Which of 9 crystals that contain silicon has a band gap of 4.2 eV, to within 0.1 eV? The band gap is obtained candidate by candidate from HSE06@PBE calculations in GPAW. Before these calculations, the structures had been relaxed using r2SCAN.

The candidates and their previously known mean atomic mass are as follows.

```json
[
  {"candidate": "Si5Ge7N16", "structure": "P1", "mean atomic mass (u)": 31.2},
  {"candidate": "SiO2", "structure": "I4/mmm", "mean atomic mass (u)": 20.0},
  {"candidate": "SiGeO4", "structure": "P6_3", "mean atomic mass (u)": 27.5},
  {"candidate": "HfSi3O8", "structure": "Immm", "mean atomic mass (u)": 32.6},
  {"candidate": "SnSiO4", "structure": "Fmmm", "mean atomic mass (u)": 35.1},
  {"candidate": "ZrSi2GeO8", "structure": "Pm", "mean atomic mass (u)": 29.0},
  {"candidate": "SiGe2", "structure": "P3m1", "mean atomic mass (u)": 57.8},
  {"candidate": "HfSi2PbO8", "structure": "P3", "mean atomic mass (u)": 47.5},
  {"candidate": "SiO2", "structure": "Fd-3m", "mean atomic mass (u)": 20.0}
]
```

For crystals that contain silicon, previous results show a smaller band gap in most cases where the mean atomic mass is higher. This relation directs the search.

The initial calculation, for SiO2 (Fd-3m), yields 7.2 eV.

This is too high, so a crystal with a higher mean atomic mass is taken next: SnSiO4, whose mean atomic mass is 35.1 u. It gives 4.3 eV.

This crystal is therefore the one sought, and the search ends.